Tuning the mean nearest-neighbour distance of Cu2BrCl (P3m1) by biaxial strain in the (0001) plane

Using GPAW with PBE, I determine at which biaxial strain in the (0001) plane the mean nearest-neighbour distance of Cu2BrCl (P3m1) is 2.394 Å, to within 0.002 Å. My calculations are restricted to the settings -0.8, 0, +0.8 and +1.6 %, so I cannot evaluate any value in between.

Run 1 is at 0 %. It gives 2.391 Å. The result so far is too low. Since stretching a crystal usually moves its atoms apart, I move to +1.6 %, which gives 2.407 Å. With the target between the values at 0 % and +1.6 %, the next run is at +0.8 %. It yields 2.399 Å. Result of the search: no setting qualifies. The target of 2.394 Å sits between the values from 0 % and +0.8 %, two neighbouring settings, and both miss the tolerance. The best I have is 0 %, at 2.391 Å. A straight line through both results crosses 2.394 Å at about +0.30 %.